# Selection among crystals that contain arsenic by mean nearest-neighbour distance

Among 13 crystals that contain arsenic, a crystal is sought whose mean nearest-neighbour distance is 2.82 Å ± 0.01 Å. Candidates are calculated one by one with optB88-vdW in VASP. The mean atomic mass of each candidate, known beforehand, is given in the table.

```
candidate           mean atomic mass (u)
SnAsBr (P3m1)                      91.18
GaIn2As2P (P3m1)                   80.03
Mg2AuAs (Heusler)                  80.13
ZrAsBr (P3m1)                      82.02
Ga2SbAs (R3m)                      84.03
Ga2In3As4P (Imm2)                  81.46
As4PI (P4mm)                       76.26
Ga2InSbAs2 (P3m1)                  87.64
Al2InAsP2 (P3m1)                   50.94
LiRh2As (Heusler)                  71.92
AlAs (zinc blende)                 50.95
ZnBiAsSe (R3m)                    107.06
Ga2InAs2P (P3m1)                   72.51
```

Earlier results for crystals that contain arsenic show that those with a higher mean atomic mass mostly have a larger mean nearest-neighbour distance. This guides the choice of the next candidate.

1. Run 1: Al2InAsP2, 2.44 Å.
2. Since the value lies below the target, SnAsBr is chosen for its higher mean atomic mass of 91.18 u. It yields 2.82 Å.

The tolerance is met, and this crystal is the one looked for. The search took two runs.